The aim is to identify one of 13 crystals of space group P4mm that contain silicon with a maximum zone-centre phonon frequency without LO shift of 328 cm⁻¹, accurate to 4 cm⁻¹, and PBEsol calculations in VASP are carried out candidate by candidate.

For each of the candidates, the mean nearest-neighbour distance has already been calculated in earlier work, and these values are collected in the table below.

\begin{tabular}{lr}
\hline
candidate & mean nearest-neighbour distance (Å) \\
\hline
Ta2Si3Ge & 2.6856 \\
NiPtSi2 & 2.3520 \\
Pd2SiGe & 2.5096 \\
W2Si3Ge & 2.5968 \\
MnCdCoSi & 2.4507 \\
NaSr2SiI & 3.0180 \\
IrRuSiGe & 2.5383 \\
NiRuSi2 & 2.3327 \\
NiRuSiGe & 2.4794 \\
CdCoIrSi & 2.4891 \\
NiIrSi2 & 2.3546 \\
NiPdSi2 & 2.3612 \\
Pt2SiGe & 2.4773 \\
\hline
\end{tabular}

The choice of candidates was guided by earlier results for crystals of space group P4mm that contain silicon, in which a larger mean nearest-neighbour distance is mostly accompanied by a lower maximum zone-centre phonon frequency without LO shift.

1. Calculated first, MnCdCoSi has a maximum zone-centre phonon frequency without LO shift of 385 cm⁻¹.
2. As the result exceeds the target, the search turns to a crystal with a larger mean nearest-neighbour distance, namely Ta2Si3Ge (2.6856 Å), and obtains 346 cm⁻¹.
3. The value lies above the target, which points to a candidate whose mean nearest-neighbour distance is larger. For NaSr2SiI, with 3.0180 Å, the result is 279 cm⁻¹.

Taken together, the results obtained so far and the rule that guided the search place the desired crystal at a mean nearest-neighbour distance between 2.6856 Å and 3.0180 Å, yet none of the untried candidates falls within that window. The closest value came from Ta2Si3Ge, at 346 cm⁻¹.